At which pressure does the volume per atom of AlSb (zinc blende) reach 29.20 Å³, give or take 0.20 Å³? Calculations with PET-OMat-S+D3(BJ) in UPET can answer that. Only 0, 2, 4 and 8 GPa are available as settings for the runs.

At 8 GPa, the first calculation comes out at 26.00 Å³.

The value so far is too low. Since pressure lowers the volume per atom, the next setting to try is 4 GPa, which gives 27.33 Å³.

A straight line through the last two runs reaches the target at about −1.6 GPa. The nearest available setting is 0 GPa, which gives 29.13 Å³.

This is close enough to the target of 29.20 Å³, and the search stops.